At which biaxial strain in the (0001) plane does the mean nearest-neighbour distance of MgTiBi2O6 (R-3) reach 2.0649 Å, within 0.0007 Å? You answer this with PBEsol calculations in Quantum ESPRESSO 7.5. Only the settings 0, +0.5, +1 and +1.5 % are available for runs.

You start at 0 % and obtain 2.0551 Å.
So far the result is too low. We know that stretching a crystal usually moves its atoms apart. This tells us which side to search, and the next run uses +1 %, which gives 2.0648 Å.
The value is within the tolerance, and the search ends after two runs.